Screening crystals of four elements for a chosen elastic constant C11

I looked among 11 crystals of four elements for an elastic constant C11 of 97.09 GPa, within 6.00 GPa. The elastic constant C11 was calculated for one candidate after another, with PET-OMat-S in UPET.

The following table shows, for every candidate, the mean nearest-neighbour distance known from earlier calculations.

| candidate | structure | mean nearest-neighbour distance (Å) |
|---|---|---|
| FeCuSeO | P3m1 | 2.115 |
| KGdCr2O6 | P4/mmm | 2.064 |
| Cd4Te2SeS | P3m1 | 2.705 |
| Al6CoAg4Pt | P4/mmm | 2.702 |
| Al7Co2Cu3Ru2 | P4mm | 2.534 |
| CuAuPd2Sn2 | P-3m1 | 2.753 |
| Ti2CdSiO6 | P-3m1 | 1.966 |
| Co6Pt2SiGe3 | P3m1 | 2.391 |
| MnAl9CdMo | P-6m2 | 2.639 |
| InPd2BiSb2 | R3m | 2.832 |
| In8Co2AgAu | P422 | 2.840 |

I relied on a trend seen in earlier results for crystals of four elements: where the mean nearest-neighbour distance is larger, the elastic constant C11 mostly falls.

My first calculation was for Ti2CdSiO6. The result is 198.59 GPa.

The result lies above the target, so the next candidate was Al7Co2Cu3Ru2, with a larger mean nearest-neighbour distance of 2.534 Å. Its result is 208.27 GPa.

Against the rule of thumb, Al7Co2Cu3Ru2 took the result further from the target. The mean nearest-neighbour distance alone does not decide the outcome, and the search goes on. Since the result is too high, the next candidate has a larger mean nearest-neighbour distance. I chose In8Co2AgAu (2.840 Å), which gives 92.19 GPa.

So this is the crystal that the search was meant to find, reached after three runs.